For PbTiO3 (P4mm), the question is which strain along [001] under uniaxial stress brings the maximum zone-centre phonon frequency without LO shift to 751 cm⁻¹, within 1 cm⁻¹. Runs with PET-OMat-S in UPET settle it. For this question the available settings are -1.6, -0.8, 0, +0.8 and +1.6 %, and the answer must be drawn from among them.

At 0 %, the starting point, the result is 754 cm⁻¹. Since the value is too high and a single run gives no direction, a further run follows at -0.8 %. It gives 751 cm⁻¹. The target of 751 cm⁻¹ is thus met within the tolerance, and the search ends.